Search for a target formation energy among crystals that contain calcium

The search covers 10 crystals that contain calcium, with the goal of a formation energy of −1.3113 eV/atom to within 0.1000 eV/atom. Candidates are calculated one by one with r2SCAN as implemented in the unnamed plane-wave code.

From earlier calculations, the mean nearest-neighbour distance is known for every candidate. The values are shown below.

```
candidate,structure,mean nearest-neighbour distance (Å)
Ca3LaSn2,P-3m1,3.2765
CaRu2O6,P-31m,1.9798
CaMg2ZnCd2S6,Cm,2.4480
Ca2Ti2O5,P4/mmm,2.0915
SrCaHf2O6,P4/mmm,2.2190
RbCa2AsSe,I-4m2,2.9204
CaLiF3,cubic perovskite,2.0006
CaSO4,Cmcm,1.6238
CaMgSi2P4,I-4,2.3538
Ca2Ni2O5,P4/mmm,1.9986
```

Earlier results for crystals that contain calcium show that those with a larger mean nearest-neighbour distance mostly have a higher formation energy. This guides the choice of candidates.

For the first candidate, Ca2Ti2O5, the calculated formation energy is −3.1469 eV/atom. This is too low, so the next candidate should have a larger mean nearest-neighbour distance: RbCa2AsSe, with 2.9204 Å. It gives −1.2452 eV/atom. This crystal meets the target of −1.3113 eV/atom within the tolerance, and the search ends after two runs.